## Finding the thickness of a film with (001) faces that gives Ta2O5 (C2/c) a chosen electron affinity

The question is this. At what thickness of a film with (001) faces does the electron affinity of Ta2O5 (C2/c) reach 5.37 eV, within 0.04 eV? We answer it with HSEsol calculations in VASP 6.6.1. Before these calculations, each crystal structure had been relaxed with r2SCAN. Calculations can be run at 5.4, 8.1, 10.7 and 13.4 Å, and at no other setting.

Run one, at 10.7 Å, returns 5.23 eV. The result lies below the target, and one run gives no direction. So we also run at 8.1 Å, which gives 5.07 eV.

The value moved away from the target. So we go the other way, to 13.4 Å. This gives 5.36 eV. The target is met, so the search finishes.